I tried to determine the strain along [100] under uniaxial stress at which Al4CoIr (Cmmm) reaches a volume per atom of 16.051 Å³, allowing a deviation of 0.010 Å³. All runs were done with MACE-MPA-0 in MACE 0.3.16. The settings available to me were -1.5, -0.75, 0, +0.75 and +1.5 %, and no others.

My first run, at -1.5 %, gave 15.857 Å³. The value so far was too low. Since stretching a crystal usually gives it more volume, I moved to -0.75 %, which gave 15.923 Å³. From a linear estimate based on the last two runs, the target should be at about +0.70 %. I ran the closest available setting, +0.75 %, and got 16.053 Å³. Because this result is within the tolerance of the target, I did not need any further runs.

For reference, the table gives each of these runs in the sequence I ran them.

| strain (%) | volume per atom (Å³) |
|---|---|
| -1.5 | 15.857 |
| -0.75 | 15.923 |
| 0.75 | 16.053 |